The aim here is to find at which biaxial strain in the (100) plane the minimum direct gap of LiInI2Br2 (P2/m) comes to 2.62 eV, within 0.01 eV. I answer this with HSE06@PBE calculations in GPAW. For the geometries, I used structures relaxed beforehand with a different method, PBE+D3(BJ). Calculations can be carried out only at the following settings: -1, 0, +1 and +2 %.

The first run, at 0 %, gave 2.56 eV. The result is too low, but one point cannot show the direction of change, so I added a run at +2 %. This gave 2.62 eV. With this value inside the tolerance, I stopped the search after two runs in total.